Calculations with PBEsol in the unnamed plane-wave code determine the biaxial strain in the (001) plane that brings the in-plane stress of NiCu4Ag2Pt (P4/mmm) to -2.00 GPa within 0.20 GPa. The available settings are limited to -2.4, -1.2, +1.2 and +2.4 %.

Run 1 at +2.4 %: 2.79 GPa. The result is too high, and more stretching needs more tensile stress. The search therefore continues with +1.2 %, giving 1.37 GPa. A straight line through the last two runs reaches the target at about -1.6 %. The nearest available setting, -1.2 %, gives -1.24 GPa. A straight line through the last two results points to about -1.9 %. The nearest setting, -2.4 %, gives -1.88 GPa. That matches -2.00 GPa within tolerance, and the search stops here, after four runs.